This section describes a search over 13 crystals that contain lead. The target is a longitudinal speed of sound of 7.2 km/s, with a tolerance of 0.1 km/s, and each longitudinal speed of sound is computed with PBEsol in the unnamed plane-wave code, one candidate at a time. For each candidate, the mean nearest-neighbour distance from earlier calculations is listed here.

| candidate | structure | mean nearest-neighbour distance (Å) |
|---|---|---|
| Fe2CoPb | F-43m | 2.600 |
| ZnPbP2 | I-42d | 2.424 |
| Sn3PbSeS3 | P4/mmm | 2.918 |
| ZrAl2PbO6 | P4/mmm | 1.985 |
| CdCu2PbTeS3 | Cm | 2.380 |
| SnPb6Se7 | R-3m | 3.034 |
| BaPbO2 | R-3m | 2.297 |
| CoPb2 | I4/mcm | 2.814 |
| CoSnPb | Ima2 | 2.728 |
| Ti2SnPbO6 | P4/mmm | 2.113 |
| SnPb3O6 | R-3 | 2.179 |
| Pb6Te4SeS | Cmmm | 3.068 |
| BaTaAlPbO6 | F-43m | 2.119 |

In crystals that contain lead, as earlier results show, the longitudinal speed of sound mostly decreases as the mean nearest-neighbour distance becomes larger. This served as our guide in the search.

The first candidate is CdCu2PbTeS3, and its longitudinal speed of sound comes out as 3.8 km/s. The result is below the target. We therefore pick ZrAl2PbO6, whose mean nearest-neighbour distance is smaller at 1.985 Å, and obtain 7.2 km/s. This is the crystal we were looking for, so the search ends here.